The aim here is to find the biaxial strain in the (001) plane at which the in-plane stress of InSnTe2 (P4/mmm) reaches −0.42 GPa within 0.08 GPa, using MACE-MPA-0 calculations in MACE. Runs are available at -1, -0.5, +0.5 and +1 % and at no other settings, which means the setting in question can only be one of these.

Starting at +0.5 %, the calculation gives 0.41 GPa. It is known that more stretching needs more tensile stress. With the current value too high, this pointed the search toward −0.5 %, and the run there gave −0.44 GPa. That is close enough to −0.42 GPa to fall within the tolerance, and no further runs were needed.